Which of 14 films with (10-11) faces has a minimum direct gap of 3.06 eV, within 0.10 eV? We calculate the minimum direct gap one candidate at a time with r2SCAN in VASP. For each candidate, the mean nearest-neighbour distance is known from earlier calculations:

```
candidate           crystal structure    film  mean nearest-neighbour distance (Å)
CaMg2Sb2(10-11)                 P-3m1   7.1 Å                               2.8177
GaSiO3(10-11)                   P-31m  10.1 Å                               1.7612
B(10-11)                         R-3m   4.0 Å                               1.6798
Rb2CO3(10-11)                P6_3/mcm   4.1 Å                               1.8045
CdTiO3(10-11)                     R-3   8.7 Å                               1.9172
CaZn2P2(10-11)                  P-3m1   9.2 Å                               2.4635
La2O3(10-11)                    P-3m1  11.8 Å                               2.2904
BeF2(10-11)                    P6_222   6.6 Å                               1.5042
CaZn2Sb2(10-11)                 P-3m1  13.6 Å                               2.7498
TiO2(10-11)                    P6_222   3.9 Å                               1.8708
La2SO2(10-11)                   P-3m1   9.3 Å                               2.4899
BaCd2P2(10-11)                  P-3m1  10.3 Å                               2.7417
MgAl2C2(10-11)                  P-3m1   7.9 Å                               2.0707
GeSb2Te2Se2(10-11)               R-3m  10.6 Å                               2.7111
```

In films with (10-11) faces, a smaller minimum direct gap mostly goes with a larger mean nearest-neighbour distance, according to earlier results. This guides the search.

1. We calculate Rb2CO3(10-11) first and get 3.37 eV.
2. Above target. CdTiO3(10-11) has a larger mean nearest-neighbour distance, 1.9172 Å, and gives 3.14 eV.

That is the crystal we were after. The search ends.